## Screening crystals that contain molybdenum for a given effective electron mass

Among 8 crystals that contain molybdenum, which one comes to an effective electron mass of 0.670 mₑ, within 0.006 mₑ? To find out, GLLB-SC calculations are run in GPAW 26.7.0, one crystal at a time. All structures used here come from an earlier relaxation with rev-vdW-DF2.

Earlier calculations give the following values of minimum direct gap for the candidates.

| candidate | minimum direct gap (eV) |
|---|---|
| W3MoTe8 (P-6m2) | 1.181 |
| MoTeSe (P-3m1) | 1.442 |
| W2Mo2Te5S3 (Pm) | 0.386 |
| WMoSe4 (P-6m2) | 1.646 |
| MoS2 (P6_3/mmc) | 2.034 |
| MoSe2 (P6_3/mmc) | 1.803 |
| WMoTe2Se2 (P-6m2) | 1.038 |
| MoS2 (R3m) | 2.097 |

In previous results for crystals that contain molybdenum, the effective electron mass is mostly larger when the minimum direct gap is larger. That trend guides which candidate to try. The first candidate is W3MoTe8, with an effective electron mass of 0.476 mₑ. Below the target. Next is MoS2 (R3m), with a minimum direct gap of 2.097 eV, which is larger. The calculation gives 0.674 mₑ. That matches the target 0.670 mₑ within the tolerance, and the search ends after two runs.